### PtRu7 (Fmm2): adjusting strain along [010] under uniaxial stress to reach a given transverse strain

For PtRu7 (Fmm2) I look for the strain along [010] under uniaxial stress that brings the transverse strain to -0.243 % within 0.050 %. The runs are PET-MAD-S 1.6 calculations done in UPET 0.3.1. For this question I am restricted to runs at -2, -1, +1 and +2 %.

At -2 % the result is 0.523 %. The value so far is too high. Since a crystal that is stretched in one direction usually shrinks across it, I move to +1 %, which gives -0.248 %. The result falls inside the tolerance, and I stop the search at this point. Exactly -0.243 % would, by interpolation between the runs, lie at about +0.98 %.